The pressure at which the maximum zone-centre phonon frequency without LO shift of NbW (Cmmm) reaches 249 cm⁻¹, within 1 cm⁻¹, was determined from PBE calculations performed with GPAW. Runs can be performed only at the settings 0, 3, 6, 9 and 12 GPa, and no intermediate values are accessible.

At 0 GPa, a value of 226 cm⁻¹ was obtained. The first run was performed at an end of the range of settings and fell short of the target. The remaining candidates therefore lay on one side only, and the calculation was repeated with 6 GPa, giving 238 cm⁻¹.

A straight line through the last two runs reaches the target at about 11.5 GPa. The nearest available setting, 12 GPa, gave 249 cm⁻¹. The target of 249 cm⁻¹ is thus met within the tolerance, and the search was concluded after three runs.